Screening of crystals that contain hafnium by formation energy

One candidate at a time, PBEsol calculations in VASP 6.6.1 are used to find which of 12 crystals that contain hafnium reaches a formation energy of -1.468 eV/atom, to within 0.100 eV/atom.

The volume per atom of each candidate, taken from earlier calculations, is listed below.

| candidate | structure | volume per atom (Å³) |
|---|---|---|
| Hf4CN2 | Cmme | 13.3 |
| HfInRh2 | Heusler | 16.4 |
| Hf2Si3Ge4C | R3m | 17.3 |
| Hf4TeS7 | R3m | 23.0 |
| Sc2Hf3PC4 | R3m | 13.3 |
| HfSn | P2_13 | 21.9 |
| Mg2HfSiO6 | R3 | 9.9 |
| Hf6CoNi3Si6 | Cm | 14.8 |
| HfSnO4 | Imma | 15.1 |
| HfTiV2O8 | Cmm2 | 10.5 |
| Zr3HfSe8 | P-4m2 | 23.2 |
| ZrHfSn2O8 | P422 | 11.1 |

Earlier results for crystals that contain hafnium show that those with a larger volume per atom mostly have a higher formation energy. This trend, which holds for crystals that contain hafnium, was used to guide the choice. Hf2Si3Ge4C is calculated first: 0.182 eV/atom. This is too high, so a crystal with a smaller volume per atom is taken next: Mg2HfSiO6, with 9.9 Å³. It gives -3.034 eV/atom. To raise the value, HfInRh2 is calculated (volume per atom 16.4 Å³, larger): -0.774 eV/atom. By the linear estimate, the volume per atom should be about 14.4 Å³. Nearest among the remaining crystals: Hf6CoNi3Si6, 14.8 Å³, giving -0.940 eV/atom. Above target, hence a candidate with a smaller volume per atom: Hf4CN2 (volume per atom 13.3 Å³) gives -1.433 eV/atom. With this result the search ends, since this crystal is the one being looked for.